# Which of the crystals of space group F-43m reaches a chosen formation energy

Using r2SCAN in VASP 6.6.1, we calculate the formation energy of 13 crystals of space group F-43m one after the other until one reaches -0.841 eV/atom within 0.090 eV/atom.

Earlier calculations give the mean nearest-neighbour distance of each candidate, as the following table lists.

\begin{tabular}{lr}
\hline
candidate & mean nearest-neighbour distance (Å) \\
\hline
TaAlAgIr & 2.7414 \\
CsKAgAuCl6 & 2.7493 \\
ZnIn4CdS8 & 2.5044 \\
Be4TeO7 & 1.6516 \\
CsRbPdBr6 & 2.7762 \\
SrNbTlWO6 & 2.1590 \\
CsKAgSbCl6 & 2.8685 \\
Ta4FeTe4Se4 & 2.5500 \\
LaScAl4 & 2.9409 \\
HfAlIrRu & 2.7028 \\
HfSiO4 & 1.6704 \\
LiCdPtSn & 2.8341 \\
Mg2GaTl & 3.0794 \\
\hline
\end{tabular}

Earlier results for crystals of space group F-43m show that those with a larger mean nearest-neighbour distance mostly have a higher formation energy. This guides the choice of candidates.

The search starts with Ta4FeTe4Se4. Its formation energy is -0.591 eV/atom. This result is too high, so we turn to a crystal with a smaller mean nearest-neighbour distance: ZnIn4CdS8, whose mean nearest-neighbour distance is 2.5044 Å. It gives -0.812 eV/atom. This is the crystal the search looks for, and the search ends after two runs.